Among 10 crystals of three elements, we want one whose band gap is 2.840 eV, within 0.100 eV. The band gap is calculated for each candidate in turn, with HSE06@PBE in GPAW. Before these calculations, the structures were relaxed with a different method, r2SCAN.

We already have the mean atomic mass for all candidates, as shown in the table.

```
candidate         mean atomic mass (u)
MgZnSe2 (R-3m)                    61.9
Zr3HfS8 (C222)                    59.1
LiHS (Pcca)                       13.3
Al7BN8 (P3m1)                     19.5
Ge3N2O3 (Cmc2_1)                  36.7
MgHgS2 (R3m)                      72.3
MgSnO2 (Pmmn)                     43.8
CsRbO2 (Imm2)                     62.6
Ge3Sn3N8 (C2)                     49.0
SiSn3C4 (P-43m)                   54.0
```

Earlier work on crystals of three elements gives a useful rule of thumb: higher mean atomic mass, mostly smaller band gap. That is what steers the next pick.

1. For the first candidate, MgHgS2, the band gap is 1.682 eV.
2. We fell short, so the next pick has a lower mean atomic mass. That is Zr3HfS8, with 59.1 u, giving 1.406 eV.
3. Against the rule of thumb, Zr3HfS8 ends up further from the target. Mean atomic mass is only part of the picture, so the search goes on. Since the value is too low, we try Ge3N2O3, which has a lower mean atomic mass of 36.7 u. Result: 2.835 eV.

This is the crystal we were looking for, so the search stops after three runs.